We search among 11 crystals that contain arsenic for one with an effective electron mass of 0.37 mₑ within 0.03 mₑ, computing one candidate at a time with WC in Quantum ESPRESSO. A relaxation with PBE precedes these calculations and fixes the structures. Before the search starts, we list the band gap of each candidate from earlier calculations.

\begin{tabular}{lrr}
\hline
candidate & structure & band gap (eV) \\
\hline
AlGa2AsP2 & P3m1 & 1.07 \\
CsTlAs2F12 & P-1 & 4.79 \\
BiAsO4 & Cmcm & 1.83 \\
AlIn2AsP2 & P3m1 & 0.40 \\
Al4AsP3 & Amm2 & 1.22 \\
Al2SbAs & Pmc2\_1 & 0.77 \\
Al4As3P & Amm2 & 1.21 \\
Al2SbAs & P-4m2 & 1.03 \\
MgSiAs2 & Pna2\_1 & 1.30 \\
RuAs2 & Pnnm & 0.45 \\
Al4SbAs2P & Pm & 0.67 \\
\hline
\end{tabular}

Among crystals that contain arsenic, a larger band gap mostly goes with a larger effective electron mass, according to earlier results. We use this to pick the next candidate.

Candidate one is Al2SbAs (Pmc2_1), which yields 0.12 mₑ. This is too low, so we take a crystal with a larger band gap next: BiAsO4, whose band gap is 1.83 eV. It gives 0.49 mₑ. A linear estimate from the last two results places the target near a band gap of 1.49 eV. We take MgSiAs2, the closest remaining candidate at 1.30 eV, and obtain 0.37 mₑ. With its value inside the tolerance around the target of 0.37 mₑ, this crystal completes the search after three runs.